Screening crystals of space group R-3 by minimum direct gap

Which of 15 crystals of space group R-3 has a minimum direct gap of 1.92 eV, within 0.09 eV? We calculate the minimum direct gap one candidate at a time with PBEsol in SIESTA. We start from the formation energy of the candidates, which earlier calculations provide and the following table shows.

\begin{tabular}{lr}
\hline
candidate & formation energy (eV/atom) \\
\hline
Sr2LaTaO6 & -3.2909 \\
Y2ScAlO6 & -3.5582 \\
Ca2ScBiO6 & -2.6221 \\
La2ZnSiO6 & -3.0555 \\
ZrCdB2O6 & -2.6691 \\
Li16Sb2N8O & -0.7332 \\
ZnSiO3 & -2.2724 \\
ScGaO3 & -2.8940 \\
ScAlBi2O6 & -2.4289 \\
La2CdSiO6 & -2.9072 \\
Li16Nb2N8O & -1.0840 \\
CsNbF6 & -3.2951 \\
Ba2TaBiO6 & -2.7027 \\
TiZnCl6 & -1.5020 \\
La2MgGeO6 & -2.9958 \\
\hline
\end{tabular}

Among crystals of space group R-3, a higher formation energy mostly goes with a smaller minimum direct gap, according to earlier results. This guides our choice of candidates.

A first calculation for Y2ScAlO6 yields 4.38 eV.

Too high, so we turn to a higher formation energy and pick TiZnCl6 (−1.5020 eV/atom). The result is 1.87 eV.

With this the target 1.92 eV is reached, and this crystal is our answer. The search uses two runs.